### Finding a crystal with a chosen maximum zone-centre phonon frequency without LO shift among crystals of two elements

Question: which of 12 crystals of two elements reaches a maximum zone-centre phonon frequency without LO shift of 341.43 cm⁻¹, within 10.00 cm⁻¹? I answer it one calculation at a time, with PET-OMAD-S in UPET. I start from the mean nearest-neighbour distances calculated earlier for each candidate.

```
candidate,structure,mean nearest-neighbour distance (Å)
WP2,Cmc2_1,2.27
Ta5As6,P6_3/mcm,2.59
GeSn,Pmma,2.59
Ag9Pd5,P3m1,2.79
Li2Se,antifluorite,2.58
TiW,CsCl type,2.72
HfSi2,I4/mmm,2.66
TaCu,R-3m,2.76
YIr,CsCl type,2.93
Si9Sn,Imm2,2.37
ZrW2,cubic Laves,2.83
VPt,Pmma,2.65
```

Earlier results for crystals of two elements show that those with a larger mean nearest-neighbour distance mostly have a lower maximum zone-centre phonon frequency without LO shift. I use this to choose candidates.

I begin with GeSn and get a maximum zone-centre phonon frequency without LO shift of 233.19 cm⁻¹.

Below target. The next choice is Si9Sn, with a smaller mean nearest-neighbour distance of 2.37 Å, giving 492.39 cm⁻¹.

Too high. Moving to a larger mean nearest-neighbour distance, the next choice is Li2Se (2.58 Å), which yields 343.07 cm⁻¹.

That is the crystal sought. I needed three runs to find it.